**Searching crystals that contain potassium for a target formation energy**

Among 9 crystals that contain potassium, we seek one with a formation energy of -2.9630 eV/atom within 0.1000 eV/atom. The calculations use MACE-MPA-0 as implemented in MACE 0.3.16, one candidate at a time. For each candidate, the mean nearest-neighbour distance is known from previous calculations. These values are shown below.

| candidate | structure | mean nearest-neighbour distance (Å) |
|---|---|---|
| K2SeBr6 | Fm-3m | 2.87 |
| KHf2AlO6 | Fm-3m | 2.23 |
| K2TaNbSe6 | Pmm2 | 2.66 |
| KScTi2O6 | P4/mmm | 2.07 |
| K3TaNb2O9 | Cmmm | 2.19 |
| KW3 | Fm-3m | 2.86 |
| K2LaNdO4 | I-4m2 | 2.42 |
| K2PtC2 | P-3m1 | 2.12 |
| K3TaNb2O9 | Cm | 2.10 |

In earlier results for crystals that contain potassium, a larger mean nearest-neighbour distance usually accompanies a higher formation energy. Candidates are chosen with this in mind. The search begins with K3TaNb2O9 (Cm). Its formation energy is -2.6725 eV/atom. Since the value is above the target, we try KScTi2O6, with a smaller mean nearest-neighbour distance of 2.07 Å. This gives -2.9318 eV/atom. The search is complete after two runs, as this crystal meets the target within the tolerance.